Which of 13 crystals of four elements has an effective electron mass of 0.059 mₑ, within 0.006 mₑ? Each candidate is calculated in turn. The calculations use PBE in VASP. Earlier calculations give the band gap of each candidate. The table lists them.

| candidate | band gap (eV) |
|---|---|
| Mg4Te2SeS (Pm) | 1.543 |
| Si4GeSnN8 (R3m) | 2.114 |
| Sr2ScSbO6 (I4/m) | 3.440 |
| Lu2AlGaO6 (Cm) | 3.341 |
| Zn4AlInO7 (P6_3/mmc) | 1.212 |
| YSc2InN4 (P2/m) | 0.809 |
| KYSn2O6 (P4/mmm) | 1.188 |
| Cd6TeSe4S (Cm) | 0.346 |
| HfGe2SnO8 (I-4m2) | 2.113 |
| SiGeSn2O8 (C2/m) | 1.114 |
| BaAl2SnO6 (R3) | 1.766 |
| Al2GaPN2 (P2_1) | 2.581 |
| Mg2ScGa3O8 (Cm) | 2.513 |

The candidates are crystals of four elements. For such crystals of four elements, earlier results link a larger band gap with a larger effective electron mass in most cases. The choice relies on this link. A first calculation for YSc2InN4 gives 0.291 mₑ. The result is above the target. So a crystal with a smaller band gap comes next: Cd6TeSe4S, at 0.346 eV. It yields 0.060 mₑ. That is the crystal looked for. No further candidates are needed.